Search over pressure for a target density of InSb (zinc blende)

Calculations with PBE in VASP were used to find the pressure giving InSb (zinc blende) a density of 5.64 g/cm³, within 0.04 g/cm³. Only the settings 0, 2, 4 and 8 GPa were available for the runs.

At 0 GPa, the first run gave 5.38 g/cm³.
The value so far was too low. Since pressure raises the density, the next run used 2 GPa, which gave 5.64 g/cm³.
That met the target of 5.64 g/cm³ within the tolerance, so the search stopped.